Which of 11 crystals of space group I-42m has an elastic constant C13 of 124.5 GPa, within 1.0 GPa? We answer this by calculating the elastic constant C13 with PET-OMat-S in UPET, one candidate after the other.

For each candidate, the mean nearest-neighbour distance is already available from earlier calculations. The values are as follows.

| candidate | mean nearest-neighbour distance (Å) |
|---|---|
| MgCu2SiS4 | 2.2365 |
| GaAgHg2S4 | 2.4202 |
| Zr2HfNbO8 | 2.0634 |
| BeAl2SiP4 | 2.2628 |
| TaCu3Se4 | 2.4352 |
| Al2GaAsN4 | 1.9595 |
| CdCu2PbTe4 | 2.6776 |
| CoCu2GeTe4 | 2.5468 |
| GaAgHg2Se4 | 2.5538 |
| GaAgHg2Te4 | 2.7513 |
| Li2Cu2WS4 | 2.3479 |

For crystals of space group I-42m, earlier results suggest that the elastic constant C13 is mostly lower when the mean nearest-neighbour distance is larger. The choice of candidates follows this trend.

The first candidate is GaAgHg2S4, and its elastic constant C13 comes out as 46.8 GPa. Too low, so we choose a smaller mean nearest-neighbour distance. The next candidate is Zr2HfNbO8 (2.0634 Å), which gives 48.2 GPa. The target lies above this result, so the search continues with Al2GaAsN4, which has a smaller mean nearest-neighbour distance of 1.9595 Å. It yields 125.2 GPa. This is the crystal the search was looking for.